The task is to find the strain along [001] under uniaxial stress at which NiWO4 (P2/c) has a band gap of 0.499 eV, to within 0.006 eV. Each run uses PBEsol in CP2K 2026.2. Runs can only be done at -1.5, -0.75, 0, +0.75 and +1.5 %. Nothing in between is available.

The first run, at +1.5 %, gives 0.445 eV. Run 1 was at an end of the available range. The value was too low. The search continues on the one remaining side. Setting +0.75 % gives 0.471 eV.

The linear estimate from the last two runs puts the target near -0.06 %. We run at 0 %, the closest setting, and obtain 0.499 eV. That is close enough to the target of 0.499 eV, so the search stops here after three runs.